**Searching among films with (001) faces for a given ionisation energy**

Which of 12 films with (001) faces has an ionisation energy of 4.67 eV, to within 0.20 eV? To answer this, the ionisation energy is calculated for one candidate at a time, with PBE in VASP. Each candidate's mean nearest-neighbour distance, known from earlier work of this kind, is given in the table that follows.

| candidate | crystal structure | film | mean nearest-neighbour distance (Å) |
|---|---|---|---|
| MgSiO3(001) | – | 7 Å, O at the surface | 1.822 |
| NaMgAs(001) | P4/nmm | 14.4 Å | 2.849 |
| SrO(001) | rock salt | 7.8 Å | 2.545 |
| BaSiN2(001) | Cmce | 3.8 Å | 1.896 |
| SnS2(001) | Fd-3m | 7.9 Å | 2.539 |
| Mg3Zn2O5(001) | Immm | 15.1 Å | 2.093 |
| LaScO3(001) | Pnma | 5.7 Å | 2.103 |
| Si2SO3(001) | – | 7 Å, S at the surface | 1.677 |
| Hf5S2O8(001) | – | 13 Å, S at the surface | 2.116 |
| Y2HfO5(001) | Cmcm | 16.3 Å | 2.106 |
| ZnO(001) | rock salt | 13.0 Å | 2.158 |
| SiO2(001) | P4_32_12 | 8.8 Å | 1.596 |

Earlier results for films with (001) faces show that those with a larger mean nearest-neighbour distance mostly have a lower ionisation energy. This guides the choice of the next candidate.

First, SiO2(001) is calculated, giving 8.09 eV. That is too high, so the next candidate is a crystal with a larger mean nearest-neighbour distance: SnS2(001), whose mean nearest-neighbour distance is 2.539 Å. It gives 6.00 eV. Since the value exceeds the target, the next candidate should have a larger mean nearest-neighbour distance. This is NaMgAs(001), at 2.849 Å, which yields 3.00 eV. From the last two results, a straight line suggests a mean nearest-neighbour distance of about 2.676 Å. The remaining candidate closest to this is SrO(001) (2.545 Å), giving 3.58 eV. At this point the search stops. To fit, a crystal would need a mean nearest-neighbour distance somewhere between 2.539 Å and 2.545 Å, as the rule behind the search and the values obtained so far suggest. None of the untried candidates has a mean nearest-neighbour distance in that interval. The nearest value was 3.58 eV, for SrO(001).